At which biaxial strain in the (11-20) plane does the band gap of MgAl2C2 (P-3m1) reach 1.481 eV, within 0.008 eV? PBEsol calculations in SIESTA answer this. The accessible settings are limited to -2.4, -1.6, -0.8 and 0 %.

Starting at 0 %, the value is 1.632 eV. Starting from an end of the range gave a value that was too high. All remaining settings lie on one side, and −1.6 % is next. The result is 1.541 eV. A straight line through the two latest results meets the target near −2.65 %, so the next run uses −2.4 % and gives 1.476 eV. With 1.476 eV at −2.4 %, the target is met after three runs.